**Tuning the density of ZnSe (wurtzite) by share of Zn replaced by Hg**

ZnSe (wurtzite): which share of Zn replaced by Hg gives a density of 7.593 g/cm³, to within 0.100 g/cm³? Calculations with Stillinger-Weber in LAMMPS should answer this. Only 0, 25, 50, 75 and 100 % can be run, and nothing else is available.

Began at 0 % and got 5.263 g/cm³. A value below the target at the end of the range leaves only one direction open. The run with 50 % comes next and gives 6.953 g/cm³. From a linear estimate the target lies at about 69 %. The run at 75 %, as near as is available, gives 7.641 g/cm³. This is close enough to 7.593 g/cm³, so the search ends here, after three runs.